## A crystal with a target density among crystals of three elements

Among 10 crystals of three elements, a crystal with a density of 9.728 g/cm³ is sought, with a tolerance of 0.200 g/cm³. Each candidate is calculated in turn, using r2SCAN in VASP 6.6.1.

The mean atomic mass of each candidate is already known and listed below.

| candidate | structure | mean atomic mass (u) |
|---|---|---|
| Zn2SnO4 | Imma | 44.78 |
| CdPbS2 | P4/mmm | 95.93 |
| Hf2TiO6 | P-3m1 | 55.65 |
| HfSi5N8 | R-3m | 30.78 |
| AlGa2As3 | Imm2 | 65.20 |
| Ti2AlC | P6_3/mmc | 33.68 |
| LaIrP | I4_1md | 120.70 |
| RbLiSe | P4/nmm | 57.13 |
| YHO2 | P2_1/m | 30.48 |
| SrHg2Si2 | I4/mmm | 108.99 |

Among crystals of three elements, a higher mean atomic mass mostly goes with a higher density, as earlier results show. The search uses this to choose the next candidate.

1. The first candidate is Hf2TiO6. Its density comes out as 9.078 g/cm³.
2. Being below the target, this calls for a candidate with a higher mean atomic mass. AlGa2As3, at 65.20 u, gives 4.749 g/cm³.
3. The rule of thumb fails for AlGa2As3, whose result moved away from the target. The mean atomic mass does not determine everything. A result that is too low calls for a higher mean atomic mass. The candidate LaIrP has 120.70 u. It yields 9.705 g/cm³.

This crystal is therefore the one that was sought.